To find the biaxial strain in the (0001) plane at which SnSe2 (CdI2 type) has a mean nearest-neighbour distance of 2.758 Å, within 0.003 Å, a series of rev-vdW-DF2 calculations was run in CP2K 2026.2. Only the settings -3, -1.5, 0, +1.5 and +3 % were available for the runs.

A first calculation at 0 % returns 2.777 Å. At this point the result is too high. It is known that stretching a crystal usually moves its atoms apart. This points the search toward -1.5 %, where the value is 2.759 Å. That value is close enough to the target of 2.758 Å, and no further runs are needed.